### Biaxial strain in the (001) plane and the minimum optical phonon frequency of ZrHfO4 (P-4m2)

The aim was to find the biaxial strain in the (001) plane at which the minimum optical phonon frequency of ZrHfO4 (P-4m2) reached 73.0 cm⁻¹, within 2.0 cm⁻¹. Each run was a PBEsol calculation in VASP. Only 0, +0.5, +1 and +1.5 % were available as settings for the runs.

At 0 %, the first result was 98.3 cm⁻¹. The value from the first run, made at the edge of the available settings, was too high. This left settings on one side only. +1 % came next and gave 72.3 cm⁻¹. This met the target within the tolerance. In all, two runs were made. Interpolated between the runs, the setting for exactly 73.0 cm⁻¹ was about +0.973 %.